# Tuning the minimum direct gap of GaInP2 (P3m1) by strain along [0001] under uniaxial stress

The target is a minimum direct gap of 0.570 eV for GaInP2 (P3m1), with a tolerance of 0.010 eV. We vary the strain along [0001] under uniaxial stress and compute each setting with PBEsol in VASP 6.6.1. We restrict the calculations to the settings 0, +1.2, +2.4 and +3.6 %, since the setup admits no others.

We begin with a run at +3.6 %. It gives 0.404 eV.

The first run uses the outermost setting and returns a value that is too low, so every remaining candidate lies on one side of it. The next run uses +1.2 % and gives 0.567 eV.

That meets the tolerance, so no further run is needed.